On the choice of pressure that gives SmHfSi (I4/mmm) a desired volume per atom

For SmHfSi (I4/mmm), the aim is to find the pressure at which the volume per atom comes to 22.562 Å³ within 0.060 Å³. Calculations with MACE-MPA-0, carried out in MACE, settle the matter. The calculations, however, can be carried out only at the settings 0, 2, 3 and 4 GPa, and the answer must therefore be sought among these values.

We begin at 4 GPa, where the calculation gives 22.014 Å³. It is known that pressure lowers the volume per atom. With the current value too low, this fixes the side on which the search must continue, and the run with 3 GPa returned 22.265 Å³.

The last two runs, joined by a straight line, suggest that the target is reached at about 1.8 GPa. We therefore take 2 GPa, the nearest setting, and obtain 22.533 Å³. This meets the target 22.562 Å³ within the tolerance, which concludes the search after three runs.

The table below summarises the full sequence of runs just described, from the first to the last.

```json
[
  {"pressure (GPa)": 4, "volume per atom (Å³)": 22.014},
  {"pressure (GPa)": 3, "volume per atom (Å³)": 22.265},
  {"pressure (GPa)": 2, "volume per atom (Å³)": 22.533}
]
```